Search over thickness of a film with (110) faces for a wanted band gap of BaTe (rock salt)

It was to be found at which thickness of a film with (110) faces the band gap of BaTe (rock salt) comes to 1.25 eV, within 0.04 eV. For this, calculations were run with PBEsol in GPAW 26.7.0. Only 4.9, 9.8, 14.8 and 19.7 Å are available as settings for these runs.

A first run was made at 9.8 Å and gave 1.47 eV. Too high a value was obtained, and one run does not show which way to go. A second run at 4.9 Å gave 2.28 eV. The direction was wrong, so the search turned to the other side, to 14.8 Å, which gave 1.27 eV. The target of 1.25 eV is met within the tolerance, so no further runs were needed.